We ask which of 10 films that contain magnesium has a surface energy of 2.03 J/m², within 0.07 J/m². We compute the surface energy for one candidate at a time with LDA in Quantum ESPRESSO 7.5.

The following table lists the mean nearest-neighbour distance of every candidate from earlier calculations.

| candidate | crystal structure | film | mean nearest-neighbour distance (Å) |
|---|---|---|---|
| MgSiO3(10-11) | R-3 | 15.6 Å | 1.777 |
| Mg2CdO3(10-10) | P-3m1 | 7.9 Å | 1.980 |
| MgZn3CdS5(11-20) | R3m | 7.7 Å | 2.280 |
| MgCuO2(001) | I4_1/amd | 9.1 Å | 1.994 |
| MgZn2O3(100) | C2/m | 4.5 Å | 2.046 |
| MgHgSe2(11-20) | P3m1 | 4.3 Å | 2.501 |
| MgO(001) | rock salt | 8.3 Å | 2.075 |
| SrMgScCd(110) | P4mm | 7.8 Å | 3.007 |
| MgGaInO4(11-20) | R3m | 5.0 Å | 1.925 |
| Sr2MgWO6(100) | I4/m | 8.2 Å | 1.970 |

Among films that contain magnesium, those with a larger mean nearest-neighbour distance mostly have a lower surface energy, according to earlier results. The search uses this trend. The search begins with SrMgScCd(110). Its surface energy is 0.82 J/m². The result undershoots. A smaller mean nearest-neighbour distance should help, so we take MgHgSe2(11-20) (2.501 Å). It returns 0.36 J/m². MgHgSe2(11-20) does not follow the trend. Its result moves away from the target, so the mean nearest-neighbour distance is not the sole guide. The search goes on. Since the value is below the target, we try MgSiO3(10-11), with a smaller mean nearest-neighbour distance of 1.777 Å. This gives 2.05 J/m². The search is complete after three runs, as this crystal meets the target within the tolerance.